# Finding a crystal with a target Young's modulus among crystals of space group Pmm2

This search asks which of 12 crystals of space group Pmm2 reaches a Young's modulus of 286.6 GPa, with a tolerance of 5.0 GPa. The calculations use SevenNet-0 in SevenNet 0.13.0 and treat the candidates one by one. The volume per atom of each candidate is already known from earlier calculations, and the table below lists it.

| candidate | volume per atom (Å³) |
|---|---|
| ErZrHf2 | 24.301 |
| Cu2AgAu | 15.251 |
| NbVN2 | 10.152 |
| ZrHf3Se8 | 23.567 |
| Mn2NiCuBiSb | 19.074 |
| BaZr2PbO6 | 15.367 |
| GaB3As4 | 15.845 |
| Fe2Co2Ni3Pt | 11.667 |
| NaZn2TlF6 | 14.174 |
| NaLaZr2O6 | 14.634 |
| Al3BAs2P2 | 19.431 |
| Mg2Hg2Te3Se | 33.911 |

Earlier work on crystals of space group Pmm2 shows a trend that helps here, since a larger volume per atom tends to come with a lower Young's modulus. Following this trend, we can pick the next candidate more sensibly.

We begin with BaZr2PbO6, whose Young's modulus comes out as 161.0 GPa.

That falls short of the target, so we move to a smaller volume per atom and calculate NbVN2 (10.152 Å³). The result is 285.9 GPa.

This crystal therefore meets the target of 286.6 GPa within the tolerance, and the search stops after two runs.